# A search for a target lattice parameter a of Ba2NiMoSe6 (Fm-3m) by adjusting the pressure

The aim is to find the pressure at which the lattice parameter a of Ba2NiMoSe6 (Fm-3m) reaches 9.7223 Å, within 0.0100 Å. Calculations with PBEsol in VASP 6.6.1 are used to answer this. The choice is limited to 0, 1.5, 3 and 6 GPa, because runs were possible only at these settings.

We start at 0 GPa, which gives 9.8514 Å. Up to this point the value was too high. It is known that pressure usually shortens the lattice parameters, so the search moved to 3 GPa and obtained 9.7250 Å. This is within the tolerance, so the search ended after two runs.